**Identifying a crystal with a specified electron affinity among sheets that contain iodine**

The aim is to find which of 10 sheets that contain iodine has an electron affinity of 3.86 eV, within 0.07 eV. The electron affinity is calculated for one candidate at a time with LDA in GPAW 26.7.0. The calculations used crystal structures relaxed with rev-vdW-DF2. From earlier calculations, the band gap of each candidate is known. The values are given in the following table.

```
candidate          form  band gap (eV)
Na2ReI6    single layer          0.643
Sn2SbS2I3      2 layers          0.826
TlAuI4         2 layers          0.177
PbI2           3 layers          2.206
LiAgReI6   single layer          0.228
BiIO       single layer          1.423
TiMnI6     single layer          0.278
MnI2           2 layers          0.723
Ge2IN      single layer          0.838
TlI            3 layers          2.094
```

Among sheets that contain iodine, a larger band gap has mostly gone together with a smaller electron affinity in earlier results, and the choice was made accordingly.

The first calculation is for Ge2IN and gives 4.53 eV. The result is too high, so a crystal with a larger band gap is chosen next: BiIO, with 1.423 eV. It gives 5.07 eV. The value for BiIO is further from the target than expected from its band gap, which shows that band gap is not all that counts. Because the result is too high, PbI2 is calculated next, as its band gap of 2.206 eV is larger. It gives 3.90 eV. With this result the search is complete: this crystal is the one required.